Suppose we want the band gap of CaSe (rock salt) to be 0.583 eV, within 0.010 eV. At which share of Ca replaced by Pb does this happen? We find out through calculations with r2SCAN, run in VASP 6.6.1. Before these calculations, the crystal structures had already been relaxed with a different method, PBEsol. Only 0, 25, 50, 75 and 100 % are available as settings for the runs, and any answer must be chosen from among them.

The first run is made at 100 % and gives a value of 0.552 eV.
Since the first run sat at the edge of the available settings and its value was too low, all remaining candidates lie on one side. Of these, 50 % comes next, and it gives 0.882 eV.
With the target enclosed by the results at 50 % and 100 %, we calculate at 75 % in between and obtain 0.578 eV.
The result lies within the tolerance, which means the search is finished. Reaching 0.583 eV took three runs.